The aim here is to find the strain along [0001] under uniaxial stress at which ZrSi3GeSnN8 (R3m) has a minimum direct gap of 2.32 eV, within 0.02 eV, using GLLB-SC calculations in GPAW 26.7.0. All structures were first relaxed with r2SCAN and then used unchanged in the calculations. Calculations can be carried out only at -1.2, 0, +1.2 and +2.4 %, so any answer is restricted to these settings.

We start at +2.4 %, which gives 1.90 eV. With the first run at the limit of the range giving too low a value, the remaining settings all lie on one side of it. Of these, 0 % is taken next. The result is 2.17 eV. A straight line through the last two runs reaches the target at about −1.3 %. The nearest available setting is −1.2 %, which gives 2.31 eV. With this value inside the tolerance, the workflow finishes.